To find which of 10 crystals that contain magnesium has a band gap of 3.02 eV within 0.10 eV, I calculated the band gap for one candidate at a time with PBEsol in Quantum ESPRESSO 7.5. The crystal structures were relaxed beforehand with PBE, not with the method used for these values.

For each candidate the mean atomic mass is already available:

| candidate | mean atomic mass (u) |
|---|---|
| MgZn5Cd2Te8 (P3m1) | 99.80 |
| MgZn5Cd2Se8 (P3m1) | 75.49 |
| Mg6ZnCdO8 (P4/mmm) | 28.23 |
| MgZnCdSe3 (P3m1) | 73.17 |
| Mg3ZnO4 (R-3m) | 25.29 |
| Mg2ScGa3O8 (Cm) | 30.77 |
| MgHgTeSe (Pmm2) | 107.87 |
| BaMgAs (I4/mmm) | 78.85 |
| Mg4SiSnO8 (C2/m) | 26.57 |
| MgZnSe2 (P3m1) | 61.91 |

Earlier results for crystals that contain magnesium show that those with a higher mean atomic mass mostly have a smaller band gap. That is a useful guide when choosing the next candidate.

First up is BaMgAs, with a band gap of 0.00 eV. To bring the value up, the next candidate needs a lower mean atomic mass. That is Mg3ZnO4, with 25.29 u, which gives 3.07 eV. So this crystal is the one, found after two runs.